At what shear strain between [0001] and [1-100] would the mean nearest-neighbour distance of ZrTaC2 (R-3m) reach 2.260 Å, within 0.002 Å? Calculations with PBE in GPAW were used to find out. Only a fixed set of settings was available for the simulations: 0, +1.2, +2.4 and +3.6 %.

A first calculation at +3.6 % yielded 2.234 Å. An extreme setting opened the search and produced a value below the target. The next step therefore went the only way left, to +2.4 %, where the result was 2.247 Å. The last two runs, joined by a straight line, pointed to roughly +1.2 %. At +1.2 %, the closest setting on offer, the result was 2.259 Å. This matched 2.260 Å closely enough, and the search was complete.